The question was which of 11 crystals that contain aluminium had an electronic permittivity of 3.6, within 0.2. We calculated the electronic permittivity one candidate at a time, with PBEsol in the unnamed plane-wave code.

Here is the minimum direct gap for each candidate, as known from earlier calculations.

| candidate | structure | minimum direct gap (eV) |
|---|---|---|
| BeAl2SiN4 | I-42m | 3.3 |
| ZrAl2O5 | Cmcm | 4.9 |
| Sc2AlGaO6 | P-6m2 | 3.4 |
| Mg2AlAgS4 | I-42m | 2.5 |
| Al2AsP | R3m | 2.1 |
| ScAlO3 | Cm | 3.2 |
| Al2Ga2GeO8 | C2/m | 3.1 |
| Zn2AlInO5 | P6_3/mmc | 1.6 |
| AlGa2P3 | I-4m2 | 1.7 |
| Al5AsN4 | I-4 | 1.8 |
| LiAlS2 | P6_3/mmc | 2.3 |

Earlier work on crystals that contain aluminium had shown that a larger minimum direct gap mostly meant a lower electronic permittivity, so we chose accordingly.

The first candidate was LiAlS2, and its electronic permittivity came out as 5.1.

It was too high, so we went for a crystal with a larger minimum direct gap. That was Al2Ga2GeO8, at 3.1 eV, and it came out at 3.6.

This was the crystal we wanted, so we stopped there.